## Selecting from crystals of space group P4mm by bulk modulus

This example searches 9 crystals of space group P4mm for a bulk modulus of 43 GPa, within 1 GPa. Using VASP with PBE+D3(BJ), we calculate the candidates one by one.

The table below lists the formation energy of each candidate, taken from earlier calculations.

| candidate | formation energy (eV/atom) |
|---|---|
| Ca2H2BrCl | -1.58 |
| Bi2IBrO2 | -1.25 |
| LuScI2O2 | -2.83 |
| Cu2ICl | -0.31 |
| MgPbO2 | -1.69 |
| LuScBr2O2 | -3.00 |
| TlSbO2 | -1.07 |
| In2BiSb | 0.00 |
| Al2BiSb | 0.09 |

Earlier results for crystals of space group P4mm show that those with a higher formation energy mostly have a lower bulk modulus, and this guides the choice of candidates.

The search starts with Ca2H2BrCl, which gives 37 GPa. That is too low, so the next candidate should have a lower formation energy: LuScI2O2, at -2.83 eV/atom. It gives 41 GPa. Below the target: a lower formation energy is needed, and LuScBr2O2, at -3.00 eV/atom, gives 42 GPa. This crystal therefore meets the target, and the search stops after three runs.